The study seeks the pressure at which HfO2 (P2_1/c) has a lattice parameter a of 4.9625 Å, within 0.0060 Å. We run PBEsol in VASP to find it. Runs are available at 0, 3, 6 and 9 GPa and at no other setting.

At 0 GPa, the first calculation yields 5.0776 Å. The value so far is too high. Since pressure usually shortens the lattice parameters, the search moves to 6 GPa, which gives 5.0034 Å. A straight line through the two latest points meets the target near 9.3 GPa. At 9 GPa, the closest available setting, we obtain 4.9661 Å. The value is close enough to the target, so the search concludes after three runs.